**Adjusting shear strain between [110] and [001] to reach a set band gap for AlP (zinc blende)**

Runs with PW91 in Quantum ESPRESSO 7.5 are used to locate the shear strain between [110] and [001] at which the band gap of AlP (zinc blende) equals 1.554 eV, within 0.008 eV. Settings that can be run are limited to 0, +0.75, +1.5 and +2.25 %.

Initial setting 0 %. Result: 1.636 eV.

The starting setting was the end of the available range, and its value was too high. The search can move in one direction only. Next: +0.75 %, giving 1.604 eV.

From a linear estimate through the last two points, the target lies at about +1.92 %. The nearest setting available is +2.25 %, which gives 1.531 eV.

The last two runs, joined by a straight line, put the target near +1.78 %. At +1.5 %, the nearest setting, the result is 1.570 eV.

+1.5 % and +2.25 % are adjacent settings. The target 1.554 eV lies between their results, but neither is within tolerance. Closest: +1.5 %, with 1.570 eV. Linear interpolation between the two reaches the target at about +1.81 %.